Find the share of N replaced by C for which the lattice parameter b of Zr3HfN4 (C2/m) equals 3.214 Å, within 0.001 Å. The calculations use PBEsol and run in VASP 6.6.1. Calculations are available only at 0, 6.25, 12.5 and 25 %.

The first setting is 25 %. The value there is 3.227 Å. Since the first run sits at the end of the range and gives a value that is too high, only one direction is open. We try 12.5 %. This gives 3.219 Å. A linear estimate from the last two runs gives about 4.7 %. The nearest available setting is 6.25 %. There we get 3.214 Å. The target of 3.214 Å is reached within the tolerance. The search ends after three runs.